**The strain along [110] under uniaxial stress at which ZrTiO4 (I-4m2) reaches a given volume per atom**

The runs below search for the strain along [110] under uniaxial stress that gives ZrTiO4 (I-4m2) a volume per atom of 12.537 Å³, allowing 0.004 Å³ either way. They were done with LDA in SIESTA. Calculations exist at -2.4, -1.2, 0, +1.2 and +2.4 %. Settings in between were not run.

The first run, at -2.4 %, gives 12.475 Å³.

The current value is too low, and stretching a crystal usually gives it more volume. The search therefore moves to 0 %, which gives 12.521 Å³.

Drawing a straight line through the last two results puts the target near +0.8 %. The closest setting that can be used is +1.2 %, and it gives 12.539 Å³.

This meets the target of 12.537 Å³ within the tolerance. The search took three runs in total.